# The strain along [001] under uniaxial stress at which SrNi2Ge2 (I4/mmm) attains a chosen density

For SrNi2Ge2 (I4/mmm), we searched for the strain along [001] under uniaxial stress that brings the density to 6.288 g/cm³, allowing a deviation of 0.004 g/cm³, using PBE as implemented in GPAW. Runs are available at 0, +1, +2 and +3 % and at no other settings.

A first run at 0 % returns 6.372 g/cm³. The value so far is too high. Since stretching a crystal usually lowers its density, the next run moved to +1 %, which gave 6.343 g/cm³. From a straight line through the last pair of results, the target should be reached near +2.9 %. The nearest setting available to us is +3 %, and it yields 6.290 g/cm³. This meets the target of 6.288 g/cm³ within the tolerance, which concludes the search.